Finding the biaxial strain in the (11-20) plane that gives Li (hcp) a chosen mean nearest-neighbour distance

For Li (hcp), we want the biaxial strain in the (11-20) plane that gives a mean nearest-neighbour distance of 3.0346 Å within 0.0040 Å. Calculations with MEAM in LAMMPS settle this. The set of possible settings is limited to 0, +1.2, +2.4 and +3.6 %.

Our first run is at 0 %. It yields 3.1080 Å. Since the first run already used a setting at the edge of the range and gave too high a value, only one direction is left. The run with +1.2 % gives 3.0784 Å. The step helped but did not go far enough. At +3.6 %, further along, the result is 3.0353 Å. This result is close enough to 3.0346 Å, so we stop here.